### Screening crystals that contain tin for a given value of Fermi velocity

The Fermi velocity of 10 crystals that contain tin is calculated one by one with PBEsol in GPAW until one comes within 0.300 ×10⁵ m/s of 13.561 ×10⁵ m/s.

For each candidate, the mean nearest-neighbour distance is already known from earlier calculations and is given below.

```
candidate              mean nearest-neighbour distance (Å)
SnP (P-3m1)                                           2.42
Rh2IrSn (I4/mmm)                                      2.76
CoCuAuSn (P3m1)                                       2.50
MgSn (rock salt)                                      2.95
LiMgSn (half-Heusler)                                 2.75
MnFeCoSn (F-43m)                                      2.55
SnSb (zinc blende)                                    2.92
V2GeSn (R3m)                                          2.41
SnSb (P6/mmm)                                         3.04
Na2HgSn (F-43m)                                       3.12
```

Among crystals that contain tin, a larger mean nearest-neighbour distance has mostly gone with a higher Fermi velocity in earlier results, and the search uses this as a guide.

The first candidate is Rh2IrSn, and its Fermi velocity comes out as 2.190 ×10⁵ m/s.

With the value too low, a candidate with a larger mean nearest-neighbour distance follows. SnSb (P6/mmm), whose mean nearest-neighbour distance is 3.04 Å, gives 13.651 ×10⁵ m/s.

With this, the search has found the crystal it was looking for after two runs.